# Matching a target Fermi velocity within crystals that contain iridium

Question: which of the 11 crystals that contain iridium reaches a Fermi velocity of 4.287 ×10⁵ m/s, within 0.100 ×10⁵ m/s? It is answered by calculating one candidate at a time with WC in GPAW. The crystal structures were relaxed beforehand with another method, PBEsol.

Known in advance is the mean atomic mass of every candidate:

```
candidate,mean atomic mass (u)
Cu3Ir (Pmm2),95.7
AlNiCuIr (Pmmm),85.4
Co3Ir (Pmm2),92.3
AlFeNiIr (Pmmm),83.4
IrSi (CsCl type),110.2
MnIrSb (half-Heusler),123.0
IrSi (zinc blende),110.2
TaRhIr2 (P4/mmm),167.1
IrSi (wurtzite),110.2
AlCoNiIr (Pmmm),84.2
Co3Ir (P-6m2),92.3
```

For crystals that contain iridium, earlier results suggest that a higher mean atomic mass mostly comes with a higher Fermi velocity. The candidates are picked with this in mind.

First comes Cu3Ir. Its Fermi velocity is 3.928 ×10⁵ m/s. That is too low, so a crystal with a higher mean atomic mass comes next: IrSi (CsCl type), with a mean atomic mass of 110.2 u. It gives 3.454 ×10⁵ m/s. The result for IrSi (CsCl type) moved away from the target, against the rule of thumb, so mean atomic mass is not all that counts. The search continues. To bring the value up, MnIrSb is taken next, since its mean atomic mass is higher (123.0 u). The result is 4.338 ×10⁵ m/s. This is the crystal that was looked for, so the search ends here.